Search over the share of Ge replaced by C for a desired maximum zone-centre vibration frequency of Si7Ge8Sn (F-43m)

We want to find the share of Ge replaced by C at which Si7Ge8Sn (F-43m) has a maximum zone-centre vibration frequency of 750.19 cm⁻¹, allowing a tolerance of 30.00 cm⁻¹. The calculations use MACE-MPA-0 in MACE 0.3.16. The available settings for this search are 0, 12.5, 62.5, 87.5 and 100 %, so the answer has to be taken from these alone.

The first run, at 0 %, gives 313.51 cm⁻¹.

Since the value from the first run is too low and that run already used the end of the range, every remaining candidate lies on one side. The next candidate, 12.5 %, gives 436.59 cm⁻¹.

Based on a linear estimate through the last two runs, the target should lie at about 44 %. At 62.5 %, the nearest available setting, the result is 606.38 cm⁻¹.

The last step went the right way but not far enough, so the next run is at 87.5 %, further on. It gives 699.61 cm⁻¹.

Going further in the same direction, to 100 %, gives 829.32 cm⁻¹.

Since the settings 87.5 % and 100 % are neighbours and their results bracket the target of 750.19 cm⁻¹ without either falling within the tolerance, no available setting satisfies the requirement. The closest is 87.5 %, which gives 699.61 cm⁻¹. A straight-line estimate puts the target at about 92 %.

The table below lists all runs described above, in the order in which they were made.

```
share replaced (%)  max. vibration at Γ (cm⁻¹)
0                                       313.51
12.5                                    436.59
62.5                                    606.38
87.5                                    699.61
100                                     829.32
```